# Searching crystals of space group R3m for a target volume per atom

Here the task is to find, among 10 crystals of space group R3m, a crystal with a volume per atom of 13.10 Å³, within 0.80 Å³. The volume per atom is calculated in UPET 0.3.1 with PET-OMat-S, candidate by candidate. For all candidates, the mean atomic mass is known beforehand. It is listed below.

| candidate | mean atomic mass (u) |
|---|---|
| Si2Ge3 | 55 |
| Zr2FeRuSe2 | 83 |
| GaIn3Sb2As2 | 101 |
| Si5GeC4 | 26 |
| NaSc3HgSb3As | 89 |
| ZnSnAs2 | 83 |
| GaAuSeS | 94 |
| GaIn4Sb2P3 | 87 |
| TiWMoC2 | 70 |
| Ga7P5N2 | 48 |

Among crystals of space group R3m, a higher mean atomic mass has mostly gone together with a larger volume per atom in earlier results, and the choice of candidates follows this trend. Ga7P5N2 is taken first, with a result of 18.18 Å³. This is too high, so a crystal with a lower mean atomic mass comes next: Si5GeC4, with a mean atomic mass of 26 u. It gives 12.69 Å³. This crystal meets the target, and the search ends after two runs.